The question is which biaxial strain in the (0001) plane brings the volume per atom of GaSe (P-6m2) to 24.09 Å³, within 0.04 Å³. Calculations with PET-MAD-S 1.6+D3(BJ) in UPET answer it. The available settings are limited to -2.25, -1.5, -0.75 and 0 %.

Starting at −2.25 %, the calculation gives 23.50 Å³. The last result was too low. Given that stretching a crystal usually gives it more volume, −0.75 % is chosen next. It yields 24.09 Å³. The run at −0.75 % meets the target of 24.09 Å³ with 24.09 Å³, after two runs.